### Adjustment of pressure to reach a prescribed volume per atom for Ba3ZrTi2O9 (Pmm2)

At which pressure does the volume per atom of Ba3ZrTi2O9 (Pmm2) come to 12.6 Å³, within 0.1 Å³? This is answered by PBEsol calculations carried out in VASP. Only 0, 2.5, 5 and 10 GPa are supported as settings for new runs.

The first run, at 0 GPa, gives 13.4 Å³. It is known that pressure lowers the volume per atom. With the current value too high, 2.5 GPa was therefore chosen next, and 13.2 Å³ was obtained. A linear estimate from the last two runs puts the target near 10.0 GPa. At 10 GPa, the closest setting available, 12.6 Å³ is obtained. With this, 12.6 Å³ is matched within the tolerance after three runs, and the search is closed.

The table below gives every run described above, in the sequence in which the runs were carried out.

| pressure (GPa) | volume per atom (Å³) |
|---|---|
| 0 | 13.4 |
| 2.5 | 13.2 |
| 10 | 12.6 |